Among 17 crystals of space group P2/m, we search for a mean nearest-neighbour distance of 2.8289 Å, with a tolerance of 0.0300 Å. The mean nearest-neighbour distance is calculated for one candidate after another, with r2SCAN in GPAW 26.7.0. We already know the mean atomic mass for all candidates. The table shows these values.

| candidate | mean atomic mass (u) |
|---|---|
| Ir3WO8 | 74.0 |
| InAgAu2Sn4 | 136.4 |
| SnPb5Se6 | 135.7 |
| TiMo7 | 89.9 |
| NiPdIrRuSi8 | 56.9 |
| Al8CoNi4Rh | 43.7 |
| ZrTi2N3 | 38.2 |
| NiIrRu2Si8 | 56.5 |
| W3Mo5 | 128.9 |
| TaW3Si8 | 79.8 |
| TiRe7 | 168.9 |
| CoNiRu2Si8 | 45.4 |
| GaInTeSe | 97.8 |
| MnGaSe2I | 81.9 |
| VWCN | 65.2 |
| InCuAu2Sn4 | 130.9 |
| Al5Cd3 | 59.0 |

Earlier results for crystals of space group P2/m show a trend. Those with a higher mean atomic mass mostly have a larger mean nearest-neighbour distance. I used this to choose the next candidate.

The search begins with InCuAu2Sn4. Its mean nearest-neighbour distance is 2.7168 Å.

The result is below the target. The next candidate should have a higher mean atomic mass. We choose InAgAu2Sn4, at 136.4 u. It gives 2.8333 Å.

This result is within the tolerance, so the search is over. This is the crystal we wanted.